## Selection from crystals of three elements on the basis of minimum direct gap

We require a crystal, from 14 crystals of three elements, whose minimum direct gap is 5.513 eV (tolerance 0.200 eV). Each candidate is calculated in turn with VASP 6.6.1 at the r2SCAN level. Before these calculations, all structures had been relaxed using LDA.

Each candidate's mean atomic mass is known in advance, as shown here.

| candidate | mean atomic mass (u) |
|---|---|
| Zr3HfO8 (C222) | 48 |
| AlB5N6 (Cm) | 14 |
| ScAlO3 (R3c) | 24 |
| MgSiO3 (Pnma) | 20 |
| ZnHgSe2 (R3m) | 106 |
| MgZn4S5 (R3m) | 45 |
| CeFe4P12 (Im-3) | 43 |
| Li4WO4 (I4/mmm) | 31 |
| La2I3Br3 (Amm2) | 112 |
| WSnO5 (Amm2) | 55 |
| CsKO (half-Heusler) | 63 |
| Sc5GaN6 (P-3m1) | 32 |
| CsCd4As3 (P4/mmm) | 101 |
| Ga3PN2 (Imm2) | 45 |

The selection draws on earlier results for crystals of three elements, in which a higher mean atomic mass has mostly been accompanied by a smaller minimum direct gap.

MgSiO3 was calculated first and gives 7.135 eV.

The value exceeds the target. We therefore moved to MgZn4S5, whose mean atomic mass is higher at 45 u, and obtained 2.997 eV.

The straight line through the two latest results meets the target at a mean atomic mass of about 30 u. Among the remaining crystals Li4WO4, with 31 u, is closest, and its result is 1.177 eV.

Li4WO4 departs from the rule of thumb, its result lying further from the target, so the mean atomic mass alone is an imperfect guide. Next comes ScAlO3, chosen for its lower mean atomic mass of 24 u because the last result was too low, and it yields 5.548 eV.

This is the crystal sought, and the search ends after four runs.